Finding the biaxial strain in the (0001) plane that gives Y2O3 (P-3m1) a target mean nearest-neighbour distance

The task was to determine at which biaxial strain in the (0001) plane Y2O3 (P-3m1) has a mean nearest-neighbour distance of 2.3063 Å to within 0.0020 Å. I answered it with mBEEF runs in VASP. Calculations can be carried out at 0, +0.8, +1.6 and +2.4 % and at no other setting.

Starting point: 0 %, result 2.2707 Å. At this point the result is too low. I know that stretching a crystal usually moves its atoms apart, so the next setting to try is +0.8 %. It gave 2.2828 Å. From a straight line through the last two runs I expected the target near +2.35 %. The run at +2.4 %, the nearest setting, gave 2.3068 Å. The result lies within the tolerance of the target, so no further runs are needed.